We search 11 crystals of two elements for an elastic constant C44 of 15.6 GPa, within 3.0 GPa, with one optB88-vdW calculation in VASP 6.6.1 per candidate.

From earlier calculations, the candidates have the following volumes per atom.

```
candidate    structure  volume per atom (Å³)
AlN              P-6m2                 12.22
Fe3As       Cu3Au type                 12.52
CO2             rutile                 13.71
SiSn          wurtzite                 28.06
CdI2              R-3m                 36.69
TiNi3       Cu3Au type                 11.67
GeSn       zinc blende                 30.20
TaC        zinc blende                 14.13
InMo3           P4/mmm                 17.24
LaBi         rock salt                 36.59
Ta3In           P4/mmm                 18.97
```

Among crystals of two elements, a larger volume per atom has mostly gone with a lower elastic constant C44 in earlier results. The choice is guided by this.

The search begins with Ta3In, with an elastic constant C44 of 92.3 GPa.

Being too high, the result calls for a larger volume per atom. CdI2, with 36.69 Å³, gives 6.0 GPa.

From the last two results, a straight line suggests a volume per atom of about 34.72 Å³. LaBi, with 36.59 Å³, is nearest among the rest and gives 16.7 GPa.

It is thus the crystal sought, identified after three runs.